The band gap of Sc2InN3 (C2/m) as a function of biaxial strain in the (001) plane

Using LDA in GPAW 26.7.0, we search for the biaxial strain in the (001) plane that gives Sc2InN3 (C2/m) a band gap of 0.74 eV, within 0.01 eV. Calculations were possible only at -2.4, -1.6, -0.8 and 0 %.

At 0 %, the first calculation gives 0.78 eV. With the first run at an extreme setting and its value too high, every remaining setting lies on one side of it. Of these, we take -0.8 % next, and it gives 0.74 eV. Since the result now agrees with the target within the tolerance, no further runs are needed.